Using r2SCAN in VASP 6.6.1, I searched for the pressure at which CoSi2 (fluorite) has a maximum zone-centre phonon frequency without LO shift of 396.28 cm⁻¹, with a tolerance of 2.00 cm⁻¹. It should be said that runs could only be carried out at 0, 5, 10 and 15 GPa, and no intermediate settings were considered.

A first run was made at 0 GPa, and the result is 350.50 cm⁻¹. The first run used the setting at one end of the available range, and the value it gave was too low. This meant that only the settings on one side of it were left to try, so the next run used 10 GPa, which gave 381.92 cm⁻¹. A linear estimate based on the last two runs gives about 14.6 GPa. The nearest available setting is 15 GPa, and there the result is 395.92 cm⁻¹. This lies close enough to the target of 396.28 cm⁻¹, and the search was therefore stopped after three runs.

A summary of each run, in the sequence in which they were made, is given in the table below.

```
pressure (GPa)  max. phonon at Γ, no LO shift (cm⁻¹)
0                                             350.50
10                                            381.92
15                                            395.92
```